Question: which of 10 point defects in crystals that contain antimony has a maximum gap near the Fermi level of 0.38 eV, within 0.04 eV? The maximum gap near the Fermi level is calculated with PBE in the unnamed code, one candidate at a time. Earlier calculations give the following values of the distance to the site's neighbours for the candidates.

\begin{tabular}{lrrr}
\hline
candidate & crystal structure & defect & mean distance to neighbours (Å) \\
\hline
Al6Sb3AsP2 & Cm & Sn-doped, cell of 48 atoms & 2.64 \\
Sb4Te3Se2S & – & As-doped, sheet, cell of 20 atoms & 2.95 \\
Al4SbAs2P & P-42m & Se-doped, cell of 32 atoms & 2.60 \\
ZnSb2O4 & P4\_2/mbc & Al-doped, cell of 28 atoms & 1.95 \\
AlGaSbAs & R3m & Si-doped, +0.8\% biaxial strain in the (0001) plane, cell of 28 atoms & 2.47 \\
TaRuSb & half-Heusler & Ir-doped, cell of 24 atoms & 2.70 \\
CaSb2O6 & P-31m & 2.08\% N & 2.09 \\
Al5Sb2As2P & Cm & Ge-doped, cell of 30 atoms & 2.49 \\
YPtSb & half-Heusler & Zr-doped, cell of 24 atoms & 2.72 \\
KSbSe2 & P2/c & Te-doped, cell of 32 atoms & 2.82 \\
\hline
\end{tabular}

The selection uses a trend seen in earlier results for point defects in crystals that contain antimony: a larger distance to the site's neighbours mostly comes with a smaller maximum gap near the Fermi level.

The search begins with Sn-doped Al6Sb3AsP2, for which the calculated maximum gap near the Fermi level is 0.45 eV. The result is too high. Ir-doped TaRuSb, with a larger distance to the site's neighbours of 2.70 Å, follows and gives 0.65 eV. Contrary to the rule, Ir-doped TaRuSb lies further from the target than the previous candidate, so the distance to the site's neighbours does not determine the result alone. Since the result exceeds the target, the search turns to Te-doped KSbSe2, whose distance to the site's neighbours is larger, at 2.82 Å. Its result is 1.13 eV. The rule fails for Te-doped KSbSe2, whose result is further from the target. The distance to the site's neighbours is not all that counts. Since the result exceeds the target, the search turns to As-doped Sb4Te3Se2S, whose distance to the site's neighbours is larger, at 2.95 Å. Its result is 0.40 eV. With a deviation from 0.38 eV inside the tolerance, this crystal is the one sought.